The aim is a lattice parameter c of 11.774 Å for Al2In2SbP3 (Amm2), within 0.020 Å, and the share of P replaced by As needed for it is determined by calculation (PET-OMAD-S, UPET 0.3.1). The runs are limited to 0, 33.3, 66.7 and 100 %, and no other settings can be calculated.

A first run was made at 66.7 %, giving 11.927 Å. A second run at 33.3 % was needed, because the value was too high and one run alone gives no direction. It yielded 11.820 Å. The next run was made further along, at 0 %, because the last step had not gone far enough. It gave 11.725 Å. The search is concluded without a suitable setting being found. The target, 11.774 Å, falls between the results for 0 % and 33.3 %, but both lie outside the tolerance. The best result is 11.820 Å, obtained with 33.3 %, and the target would be reached at about 17 % by linear interpolation.